MgCdTe2 (R3m): finding the share of Cd replaced by Zn that gives the wanted volume per atom

For MgCdTe2 (R3m), which share of Cd replaced by Zn gives a volume per atom of 32.851 Å³? A result within 0.200 Å³ counts. We find out with PET-OMat-S in UPET. The calculations can be done at 0, 25, 50, 75 and 100 %. No other settings are available.

The first try is at 100 %, and it gives 32.039 Å³. The first run sat at one end of the settings, and the value was too low. There is nowhere to go but the other way. So the next run uses 50 %, which gives 33.695 Å³.

Draw a straight line through the last two results. It hits the target near 75 %. We run at 75 %, the closest setting we have, and get 32.873 Å³. Good, that is within the tolerance. No more runs are needed.